Using SevenNet-l3i5 in SevenNet, we search for the strain along [001] under uniaxial stress that brings the density of WMoO6 (Pmm2) to 5.382 g/cm³, accepting any result within 0.004 g/cm³. We can run the calculation at -0.75, 0, +0.75 and +1.5 %, but not at settings between these values.

Our first calculation was done at +0.75 %. It gives 5.324 g/cm³. Our current value was too low. Physics helps here: stretching a crystal usually lowers its density. That fixes the side of the next setting, -0.75 %, and the run there gave 5.381 g/cm³. That meets the target of 5.382 g/cm³ within the tolerance, which ends the search after two runs.